Which pressure gives Zr2HfTaSi4 (Pmmm) a volume per atom of 17.24 Å³, within 0.03 Å³? This is determined with PET-MAD-S 1.6 in UPET 0.3.1. The settings open to calculation are 0, 1.5, 3 and 4.5 GPa, and no others.

A first run at 0 GPa yields 17.47 Å³.

The current value is too high. It is known that pressure lowers the volume per atom. The next setting is therefore 3 GPa, giving 17.02 Å³.

Taking the last two runs as a straight line, the target falls at about 1.5 GPa. The closest setting available, 1.5 GPa, yields 17.24 Å³.

The result is within the tolerance, and the search stops.